At which strain along [001] under uniaxial stress does the volume per atom of TiVCN (P4/mmm) come to 8.989 Å³, within 0.010 Å³? This is answered with LDA in CP2K 2026.2. The available runs are limited to -2, -1, 0, +1 and +2 %.

The search starts at 0 %. This gives 8.882 Å³. So far the value is too low. It is known that stretching a crystal usually gives it more volume. The search therefore moves to +2 %, which gives 8.996 Å³. This is within the tolerance. The search ends here.